A step-by-step screen of crystals that contain cobalt for a wanted volume per atom

This search asks which of 15 crystals that contain cobalt reaches a volume per atom of 10.1 Å³, with a tolerance of 0.2 Å³. The calculations use PBEsol in VASP and treat the candidates one by one.

We already know the mean atomic mass for all candidates, and it is listed below.

| candidate | structure | mean atomic mass (u) |
|---|---|---|
| Co3SnC | Pm-3m | 61.50 |
| Al3Co2Ru | P4/mmm | 49.98 |
| Li2Co3Ni3C2 | P-4m2 | 39.08 |
| MnFeCo2P2 | Pmn2_1 | 48.43 |
| In2CoNiBi2 | R3m | 127.54 |
| MnCo2 | P-3m1 | 57.60 |
| Co2Pd4Si3 | Amm2 | 69.76 |
| NbCo4Ni3Si4 | Pm | 51.42 |
| AlCo2Ni | P2_1/m | 50.89 |
| Co3N4 | Fd-3m | 33.26 |
| MnCo4Ni3 | P-4m2 | 58.34 |
| Ti2Nb2Co3Ru | Fmmm | 69.93 |
| Al4CoNiPt2 | P4/mmm | 76.96 |
| CoNi2Cu2Rh | P3m1 | 67.72 |
| Ta2NbCo9 | R3m | 82.10 |

Earlier work on crystals that contain cobalt shows a trend that helps here, since a higher mean atomic mass tends to come with a larger volume per atom. Following this trend, we can pick the next candidate more sensibly.

1. Our first choice is MnCo4Ni3. Its volume per atom turns out to be 10.6 Å³.
2. Since the result is too high, the next candidate should have a lower mean atomic mass. NbCo4Ni3Si4, at 51.42 u, gives 11.2 Å³.
3. Contrary to the rule, NbCo4Ni3Si4 takes us further from the target. Clearly the mean atomic mass alone does not decide the outcome, so we carry on. Since the result is too high, the next candidate should have a lower mean atomic mass. Li2Co3Ni3C2, at 39.08 u, gives 10.0 Å³.

This crystal therefore meets the target of 10.1 Å³ within the tolerance, and the search stops after three runs.